We look among 11 crystals that contain zinc for one with a band gap of 0.90 eV, within 0.06 eV. The band gap is calculated with r2SCAN+D3(BJ) in GPAW, one candidate after another. The atomic positions and cell shapes had already been relaxed with PBEsol before the present calculations. The known values of the mean atomic mass for all candidates are collected in the table below.

| candidate | mean atomic mass (u) |
|---|---|
| Zn2TeSe (P-4m2) | 84.33 |
| ZnHgS2 (P3m1) | 82.52 |
| ZnHgS2 (P6_3mc) | 82.52 |
| ZnHg3TeSe2S (Pm) | 123.09 |
| ZnPbTe2 (P-4m2) | 131.94 |
| ZnS (wurtzite) | 48.72 |
| ZnHgSe2 (P3m1) | 105.98 |
| ZnCd2SeS2 (I-4m2) | 72.22 |
| ZnCdSeS (P3m1) | 72.21 |
| SrZn2Sb2 (P-3m1) | 92.38 |
| NaZnSb (P4/nmm) | 70.04 |

Earlier results for crystals that contain zinc show that those with a higher mean atomic mass mostly have a smaller band gap. We use this to guide the choice among the candidates. The search opens with ZnCdSeS, which gives 1.16 eV. Too high. Following the rule of thumb, we move to a higher mean atomic mass and calculate ZnHgS2 (P6_3mc) (82.52 u), which gives 0.90 eV. This value lies within the tolerance of the target, so this crystal is the one we were looking for.